Dependence of the maximum zone-centre phonon frequency without LO shift of SiC (wurtzite) on the strain along [0001] under uniaxial stress

The question is at which strain along [0001] under uniaxial stress the maximum zone-centre phonon frequency without LO shift of SiC (wurtzite) reaches 848.77 cm⁻¹, within 1.00 cm⁻¹. Calculations with PBEsol in VASP 6.6.1 provide the answer. Only the settings -1.5, -1, -0.5 and 0 % can be examined, as the runs are restricted to these values.

At 0 %, the initial run yields 825.77 cm⁻¹. With the first run placed at one end of the range of settings and its result too low, the remaining candidates all lay on one side, and the following run, at -0.5 %, gave 833.47 cm⁻¹. A straight line through the last two results reaches the target at about -1.49 %. The nearest available setting is -1.5 %, which gives 849.06 cm⁻¹. That result falls within the tolerance, which brought the search to an end.